**MgTe (NiAs type): steering its band gap with the thickness of a film with (10-10) faces**

We look for the thickness of a film with (10-10) faces that gives MgTe (NiAs type) a band gap of 2.10 eV, within 0.02 eV, using HSE06 calculations in VASP. The structures themselves come from an earlier relaxation with r2SCAN. The available runs cover 7.2, 10.9, 14.5 and 18.1 Å and nothing in between.

The search opens at 14.5 Å, where the result is 1.93 eV.

The value is below the target. One point gives no direction, so we try 10.9 Å next and get 2.10 eV.

This lies close enough to the target to end the search.